# A search among elemental crystals for a chosen longitudinal speed of sound

The question was which of 10 elemental crystals had a longitudinal speed of sound of 5.4 km/s, within 0.1 km/s. The longitudinal speed of sound was calculated for one candidate at a time with vdW-DF-cx in SIESTA.

Values of the volume per atom for all candidates came from earlier calculations and are shown below.

```
candidate  structure  volume per atom (Å³)
Ti               fcc                 16.85
Ta               bcc                 17.80
Sn          P6_3/mmc                 35.91
Cu               fcc                 11.48
S              Pm-3m                 17.06
W                bcc                 15.89
Au               fcc                 17.23
Ge          P6_3/mmc                 23.85
Al               fcc                 16.40
Ge          P4_32_12                 21.43
```

Among elemental crystals, earlier results had shown that a larger volume per atom was mostly accompanied by a lower longitudinal speed of sound. I used this to choose the next candidate.

First, Ge (P4_32_12) was calculated, with a result of 4.8 km/s. As the result lay below the target, Ta was taken next for its smaller volume per atom of 17.80 Å³, and it gave 4.2 km/s. The result for Ta moved away from the target, against the rule of thumb, which showed that the volume per atom was not all that mattered. The search was continued. Since the result was too low, the next candidate was chosen with a smaller volume per atom. This was W (15.89 Å³), which gave 5.3 km/s. With this result the crystal being looked for had been found, after three runs.